Selection of a crystal with a given density from a set of crystals that contain chlorine

Calculations with WC in GPAW 26.7.0 are used to find, among 11 crystals that contain chlorine, a crystal whose density equals 2.7 g/cm³ to within 0.1 g/cm³. Only one candidate is calculated at a time. For all candidates, the mean atomic mass is available beforehand. The values are listed below.

\begin{tabular}{lrr}
\hline
candidate & structure & mean atomic mass (u) \\
\hline
Rb2PdCl6 & Fm-3m & 54.5 \\
Mg4PCl5 & P-62m & 30.5 \\
NaCdCl3 & cubic perovskite & 48.4 \\
CaCl2 & Pnnm & 37.0 \\
CaCl2 & rutile & 37.0 \\
Cd2BiCl & R3m & 117.3 \\
K2MoCl6 & Fm-3m & 43.0 \\
CsCdCl3 & cubic perovskite & 70.3 \\
AgCl & wurtzite & 71.7 \\
AgCl & rock salt & 71.7 \\
CaCl2 & fluorite & 37.0 \\
\hline
\end{tabular}

For crystals that contain chlorine, a higher mean atomic mass has been found in earlier results to go mostly with a higher density, and the selection was guided accordingly.

The first candidate is CaCl2 (fluorite), for which a density of 2.5 g/cm³ is obtained.

With the result below the target, NaCdCl3 is selected next for its higher mean atomic mass of 48.4 u. This yields 3.0 g/cm³.

Based on a straight line through the last two values, the target lies at a mean atomic mass of approximately 41.6 u. The closest candidate not yet calculated is K2MoCl6, at 43.0 u, and its result is 2.7 g/cm³.

As this value lies within the tolerance of the target, the search among the crystals was concluded with this candidate.